# Selection of a crystal by density from crystals that contain molybdenum

Which of 8 crystals that contain molybdenum comes to a density of 12.46 g/cm³, within 0.20 g/cm³, was determined through successive PBE calculations in VASP, one candidate per run. The candidates are listed below together with their known mean atomic masses.

| candidate | structure | mean atomic mass (u) |
|---|---|---|
| Zr2Mo | P6/mmm | 93 |
| MoGe5 | P4/mmm | 77 |
| NdMo | Cmmm | 120 |
| Mo3Bi | Cu3Au type | 124 |
| SrMo | P3_221 | 92 |
| SrMo3 | Cu3Au type | 94 |
| Ta4Mo | Im-3m | 164 |
| MoAs3 | Cu3Au type | 80 |

Earlier results for crystals that contain molybdenum show that those with a higher mean atomic mass mostly have a higher density, and this trend guided the choice.

The first candidate is NdMo, whose density comes out as 8.72 g/cm³.

Too low a value calls for a higher mean atomic mass, so Ta4Mo, with 164 u, follows and gives 12.47 g/cm³.

Its result meets the target of 12.46 g/cm³ within the tolerance, which identifies it as the crystal sought.